To find the biaxial strain in the (0001) plane at which YInGe2Te5 (P3m1) has a mean nearest-neighbour distance of 2.927 Å (within 0.001 Å), I ran a series of rev-vdW-DF2 calculations in VASP. Runs are possible at -3, -2, -1 and 0 % and at no other settings.

At −2 %, the calculation gives 2.937 Å.
Because stretching a crystal usually moves its atoms apart, and the current value is too high, the appropriate next step is −3 %. The run there gives 2.927 Å.
With the result inside the tolerance, the search stops at this point.